Task: find the biaxial strain in the (0001) plane at which the density of WSnSeS3 (P3m1) reached 6.443 g/cm³, within 0.010 g/cm³. Calculations were run with PBE+D3(BJ) in the unnamed code. Runs were possible only at -2, -1, 0, +1 and +2 %.

A first calculation at 0 % gave 6.528 g/cm³. So far the result was too high. It is known that stretching a crystal usually lowers its density. On that basis +1 % was chosen next. It gave 6.447 g/cm³. This result was close enough to the target of 6.443 g/cm³, within the tolerance, and the search was finished.